The refractive index of LiC (Immm) is to be brought to 1.650, within 0.008, by a suitable choice of share of Li replaced by Na. The calculations use r2SCAN in the unnamed plane-wave code. Only the settings 0, 33.3, 50, 83.3 and 100 % are available for runs.

The search starts at 33.3 %, with a result of 1.666. This lies above the target. To see which way the value moves, a second run is made at 50 %, which gives 1.646. This is within the tolerance of the target, so the search ends after two runs.